## Matching a set mean nearest-neighbour distance within a group of crystals that contain palladium

We look among 8 crystals that contain palladium for a mean nearest-neighbour distance of 2.802 Å within 0.010 Å, calculating one candidate after another with r2SCAN in the unnamed plane-wave code. The mean atomic mass, already known, is listed for each candidate:

```
candidate,mean atomic mass (u)
InPd5 (P-62m),107.82
PdSn2 (fluorite),114.61
Ni3PdGe4 (Cc),71.63
FePd3 (P4/mmm),93.78
NiPd3Ge4 (Cc),83.56
Pd2Mo (Immm),102.93
TaPd (P4/nmm),143.69
AlCuPd2 (I4/mmm),75.84
```

Among crystals that contain palladium, a higher mean atomic mass has mostly gone with a larger mean nearest-neighbour distance in earlier results, and the choice follows this. The first candidate is Pd2Mo, with a mean nearest-neighbour distance of 2.724 Å. Too low, hence PdSn2, with mean atomic mass 114.61 u, which is higher. It gives 2.806 Å. This matches 2.802 Å within the tolerance, so this crystal is the one looked for.